Aim: find the biaxial strain in the (001) plane at which HfSnO4 (Cmmm) has a density of 7.765 g/cm³, within 0.010 g/cm³, using CHGNet 0.3.0+D3(BJ) in the chgnet package. Runs are possible only at 0, +0.8, +1.6 and +2.4 %.

Starting at 0 % gives 8.018 g/cm³. Because stretching a crystal usually lowers its density, a value that is too high points to +0.8 % as the next setting. It gives 7.939 g/cm³. The linear estimate from the last two runs is about +2.56 %, so the next run is at +2.4 %, the nearest setting: 7.770 g/cm³. The result is within tolerance, which ends the search after three runs.